For YGa3In2N6 (P3m1), we look for the biaxial strain in the (0001) plane that brings the strain normal to the plane to 0.82 %, allowing a tolerance of 0.10 %. Each run is a calculation with PBEsol in VASP. It is worth stating the constraint explicitly: the only settings available for runs are -1.5, -0.75, +0.75 and +1.5 %.

The first run, at -0.75 %, gives 0.51 %.

The value so far is too low. Since a crystal that is stretched in a plane usually gets thinner across it, the next setting should lie on the side this indicates, and so we take -1.5 %, which gives 1.01 %.

No available setting meets the tolerance. The target of 0.82 % lies between the results for the neighbouring settings -1.5 % and -0.75 %, yet both miss it by too much. The nearest is -1.5 %, with 1.01 %, and linear interpolation places the target at roughly -1.21 %.